### On the dependence of the mean nearest-neighbour distance of ZnBeSe2 (I-42d) on thickness of a film with (110) faces

Calculations with PET-MAD-S 1.6, run in UPET 0.3.1, are used to locate the thickness of a film with (110) faces at which the mean nearest-neighbour distance of ZnBeSe2 (I-42d) comes to 2.2284 Å, with a tolerance of 0.0020 Å. Calculations are available at 3.9, 5.8, 7.8 and 9.7 Å and at no other settings.

The first run, at 7.8 Å, gives 2.2427 Å.

Because one result cannot indicate the direction, and this one lies above the target, a second point at 5.8 Å is calculated. It comes out at 2.2273 Å.

The target of 2.2284 Å is thereby met within the tolerance, after two runs in all.